Search over the biaxial strain in the (110) plane for a target density of MnFeNi6 (P4/mmm)

To locate the biaxial strain in the (110) plane giving a density of 9.23 g/cm³ (within 0.01 g/cm³) for MnFeNi6 (P4/mmm), a series of PBEsol calculations was run in VASP 6.6.1. The grid of settings comprised -2.25, -1.5, -0.75 and 0 % only.

The first run, at 0 %, gave 8.97 g/cm³. Because stretching a crystal usually lowers its density, and the result up to that point was too low, -1.5 % was chosen next. It gave 9.14 g/cm³. According to a linear estimate based on the last two runs, the target lay at about -2.29 %. The next run was therefore made at -2.25 %, giving 9.23 g/cm³. This was within the tolerance, and the search ended.